Which of the 10 magnesium-doped crystals has a substitution energy of -2.847 eV? A result within 0.070 eV is accepted, and the substitution energy is obtained for each candidate separately from PET-OMAD-S calculations in UPET 0.3.1. The table below lists the change in volume per atom of the candidates, taken from earlier calculations.

```
candidate,crystal structure,defect,change in volume (%)
Si3C,R3m,"Mg-doped, cell of 28 atoms",1.3
GaAlAs2,R3m,"Mg-doped, cell of 28 atoms",1.3
Ti2WSi6,C222,"Mg-doped, cell of 36 atoms",1.0
Ag,P6_3/mmc,"Mg-doped, cell of 48 atoms",0.2
AlGaSbP,R3m,"Mg-doped, cell of 28 atoms",0.9
Al3Ga2InN6,Cm,"Mg-doped, cell of 24 atoms",1.5
GaInAsP,P-4m2,"Mg-doped, +1.5% biaxial strain in the (001) plane, cell of 32 atoms",0.6
Al7As5P2,R3m,"Mg-doped, cell of 42 atoms",1.0
ZnO,rock salt,"Mg-doped, cell of 32 atoms",-0.2
Li3Au,Fm-3m,"Mg-doped, cell of 32 atoms",0.6
```

Earlier results for magnesium-doped crystals show that those with a larger change in volume per atom mostly have a higher substitution energy. This is used to guide the choice of the next candidate.

For Mg-doped Al3Ga2InN6, taken first, the substitution energy comes out as 0.991 eV. Since the result exceeds the target, the next candidate should have a smaller change in volume per atom. Mg-doped Ag is chosen (0.2 %), and -0.656 eV is obtained. This is too high, so a crystal with a smaller change in volume per atom is taken next: Mg-doped ZnO, whose change in volume per atom is -0.2 %. It gives -2.879 eV. Since the target of -2.847 eV is met within the tolerance, this crystal is taken as the answer.